# Screening crystals with the fluorite structure that contain silicon by formation energy: a guide for beginners

This search asks which of 8 crystals with the fluorite structure that contain silicon reaches a formation energy of −0.456 eV/atom, with a tolerance of 0.030 eV/atom. The calculations use PBE in the unnamed plane-wave code and treat the candidates one by one. The table below lists the mean nearest-neighbour distance of all candidates, taken from calculations done earlier.

| candidate | mean nearest-neighbour distance (Å) |
|---|---|
| ZrSi2 | 2.727 |
| MnSi2 | 2.389 |
| NiSi2 | 2.357 |
| WSi2 | 2.550 |
| SiGe2 | 2.693 |
| SiO2 | 1.984 |
| RuSi2 | 2.458 |
| TiSi2 | 2.576 |

A helpful pattern comes from earlier results for crystals with the fluorite structure that contain silicon: when the mean nearest-neighbour distance is larger, the formation energy is mostly higher too. We use this to decide where to look.

Our first choice is WSi2. Its formation energy turns out to be 0.518 eV/atom. Since the result is too high, the next candidate should have a smaller mean nearest-neighbour distance. NiSi2, at 2.357 Å, gives −0.353 eV/atom. The result is too high. Following our rule, we turn to SiO2, which has a smaller mean nearest-neighbour distance of 1.984 Å, and obtain −1.507 eV/atom. At this point the search has come to an end without a match. Judging from the results so far and the rule that guided the search, the crystal we are looking for should have a mean nearest-neighbour distance between 1.984 Å and 2.357 Å. However, none of the candidates we have not yet tried falls in that range, so there is nothing left to test. The closest result we obtained was that of NiSi2, at −0.353 eV/atom, after three runs in total.